A density of 9.479 g/cm³, within 0.200 g/cm³, is to be found among 9 crystals that contain zinc. Calculations with PBE in VASP are carried out for one candidate at a time.

The mean atomic mass of each candidate is already known and is listed in the table below.

```
candidate    structure  mean atomic mass (u)
ZnNiCuPd         F-43m                    74
Zn2PbAs             Pm                   103
Zn3Pb3Se4S2       P4mm                   100
MgZn2Cu2O5         R3m                    36
Zn4GaAgOs2        R-3m                   102
Lu4MgZnPd2        R-3m                   125
ZnPtF6             R-3                    47
Zn5PbSe3S3        P3m1                    72
Zn2CdSnO4           P1                    53
```

For crystals that contain zinc, a higher mean atomic mass has mostly been found to go with a higher density in earlier results, and the choice of the next candidate is guided accordingly.

As the first candidate, Zn2PbAs is taken. Its density comes out as 7.780 g/cm³. Since the value falls short of the target, a candidate with a higher mean atomic mass is chosen, namely Lu4MgZnPd2 (125 u). The calculation yields 9.637 g/cm³. This crystal is therefore the one that was sought, and the search ends.